At which share of Bi replaced by Pb does the lattice parameter c of Bi2SeO2 (I4/mmm) reach 12.6438 Å, within 0.0100 Å? This is answered by calculations with CHGNet 0.3.0 in the chgnet package. The setting can take only the values 0, 5.56, 10 and 25 %, and each run uses one of these.

A first calculation at 25 % gives 12.8541 Å.
An extreme setting was used first, and the value it produced is above the target. Because no setting lies further out, the search proceeds inward to 10 %, which gives 12.7938 Å.
The change was in the right direction but too small. Going on to 5.56 % gives 12.6407 Å.
This agrees with the target of 12.6438 Å to within the tolerance, which ends the search after three runs.
By interpolation, 12.6438 Å itself corresponds to about 5.65 %.